Finding the share of Ag replaced by Pd that gives Ag (fcc) a chosen density

The question is this. At which share of Ag replaced by Pd does the density of Ag (fcc) reach 10.7 g/cm³, within 0.1 g/cm³? We answer it with calculations using MACE-MPA-0 in MACE. The choice is restricted. Runs are possible at 0, 25, 50, 75 and 100 %, and not at values in between.

A first calculation at 75 % gives 11.1 g/cm³. We are above the target so far. To learn which way to go, we calculate at 50 % as well, which gives 10.7 g/cm³. The result lies within the tolerance, so no further runs are needed.